Number of layers and the minimum direct gap of CdH2O2 (P-3m1): locating a target value

The task is to find the number of layers at which CdH2O2 (P-3m1) has a minimum direct gap of 1.866 eV. A deviation of 0.020 eV is allowed. Each run is a calculation with PBE+D3(BJ), done in VASP. A calculation is possible at 1, 2, 3 and 4 layers, but at no other setting.

At 3 layers, the first calculation gives 1.921 eV.

We are too high, but one run cannot show the way. The next run is at 1 layer. It gives 2.266 eV.

We moved away from the target. We turn around and try 4 layers. The result is 1.868 eV.

This is within the tolerance, so the search ends.